Finding the strain along [001] under uniaxial stress that gives GaInCu2Te4 (I-4) the wanted mean nearest-neighbour distance

Task: find the strain along [001] under uniaxial stress at which the mean nearest-neighbour distance of GaInCu2Te4 (I-4) reaches 2.6011 Å, within 0.0009 Å. We answer this with PET-MAD-S 1.6+D3(BJ) calculations in UPET. You can run the calculation at -1.5, 0, +1.5 and +3 %, but at no other setting.

At 0 %, the first run gives 2.5989 Å. The value so far is too low. Since stretching a crystal usually moves its atoms apart, we move to +3 %. It gives 2.6078 Å. The results at 0 % and +3 % bracket the target. Next we run at +1.5 %, between the two. It gives 2.6032 Å. Settings 0 % and +1.5 % sit next to each other. The target 2.6011 Å falls between their results. Neither is close enough. The nearer one is +1.5 %, with 2.6032 Å. Drawing a line between them, we reach the target at about +0.8 %.